## The effective hole mass of crystals of space group P3m1 and the search for a match

Which of 11 crystals of space group P3m1 has an effective hole mass of 0.184 mₑ, within 0.020 mₑ? We calculate the effective hole mass for one candidate at a time, with LDA in CP2K. The atom positions and cell shapes come from an earlier relaxation with PBE.

Earlier calculations supply one number per candidate: its band gap. The table gives these numbers.

| candidate | band gap (eV) |
|---|---|
| Al4InBN6 | 1.3 |
| Mg3Zn2CdO6 | 0.7 |
| B3P2N | 0.5 |
| Cd2SeS | 0.3 |
| Mg8TeSe3S4 | 0.9 |
| YAl2BN4 | 1.9 |
| YAl3B2N6 | 2.2 |
| Zn2Cd4Se3S3 | 0.3 |
| Al2GaN3 | 2.8 |
| VGaC2 | 0.4 |
| Al2GaBN4 | 3.5 |

Earlier results for crystals of space group P3m1 show a pattern. Those with a larger band gap mostly have a larger effective hole mass. This guides the choice of the next candidate. The first candidate is Al4InBN6. Its effective hole mass comes out at 0.743 mₑ. The result is above the target. We turn to a crystal with a smaller band gap: Cd2SeS, at 0.3 eV. Its result is 0.177 mₑ. So the search has found its crystal. It took two runs.